The task was to find a crystal with a formation energy of −0.44 eV/atom, within 0.02 eV/atom, among 16 crystals that contain tellurium. Calculations used PET-OMat-S+D3(BJ) in UPET 0.3.1, one crystal after another.

The table below lists the known mean atomic mass of each candidate.

```
candidate	structure	mean atomic mass (u)
HgZnTe2	P-4m2	130
Mg2In2Te2Se3	P-3m1	86
Bi2TeSe	P3m1	156
Zn3Cd3Te4S2	Pm	92
Sb2TeSe2	R-3m	106
Zn6TeS5	C2	57
W4TeSe6S	Cm	114
SnSb2Te2Se2	R3m	111
InBiTe3	C2/m	141
NaGaTe2	I4/mcm	87
BiSb7Te12	R3m	130
MgZn2Al3Sb3Te3	Cm	82
BiSbTeSe2	P2/m	123
Zn3CdTe2Se2	P3m1	90
Bi3Sb3Te5Se4	Cm	130
Mg2Cd2HgTe5	C2	111
```

Among crystals that contain tellurium, a higher mean atomic mass had mostly gone with a higher formation energy in earlier results. We used this to choose.

SnSb2Te2Se2 was calculated first. The formation energy was −0.25 eV/atom. The result was above the target. We chose Mg2In2Te2Se3, whose mean atomic mass was lower at 86 u. It gave −0.73 eV/atom. The linear estimate gave a mean atomic mass of about 101 u. Sb2TeSe2, at 106 u, was the nearest candidate left. Its result was −0.20 eV/atom. Fitting a straight line to the last two results gave a mean atomic mass of about 97 u. The next run was on Zn3Cd3Te4S2, with 92 u. The value was −0.45 eV/atom. That result lay within the tolerance. This was the crystal looked for, found after four runs.